Searching crystals that contain tellurium for a chosen density

A density of 6.588 g/cm³, within 0.100 g/cm³, is wanted from one of 16 crystals that contain tellurium. Calculations with LDA in SIESTA 5.4.2 test the candidates one after another.

The mean atomic mass is already known for each candidate.

\begin{tabular}{lrr}
\hline
candidate & structure & mean atomic mass (u) \\
\hline
Ca2Zr2Te3Se3 & Amm2 & 88.23 \\
Sc4GeTe7 & P-3m1 & 95.47 \\
Ba2CdTeS6 & I4/m & 70.70 \\
Ti2TeSeS2 & P3m1 & 61.07 \\
Mg2In2Te2S3 & P-3m1 & 69.96 \\
ZrReTeS3 & P3m1 & 83.54 \\
Zn5TeSe3S & Imm2 & 72.35 \\
Ge2SbAsTe5 & P3m1 & 108.88 \\
GaAsTeSe2 & R3m & 86.04 \\
InSbTe3 & P2/m & 123.88 \\
NbTeS & R3m & 84.19 \\
Cd5Te2SeS2 & R3m & 96.03 \\
PdPtTe2Se2 & P2/m & 119.11 \\
Zn4Te2SeS & P3m1 & 78.47 \\
PtSn3Te8 & C2/m & 131.00 \\
MgGeTeSe & P-6m2 & 75.88 \\
\hline
\end{tabular}

Earlier results for crystals that contain tellurium link the two properties: a higher mean atomic mass usually means a higher density. We use this to choose.

1. Starting with Sc4GeTe7, we obtain 5.746 g/cm³.
2. This lies below the target. We move to a higher mean atomic mass and pick Ge2SbAsTe5 (108.88 u). It gives 6.597 g/cm³.

This crystal fits. No further candidate is needed.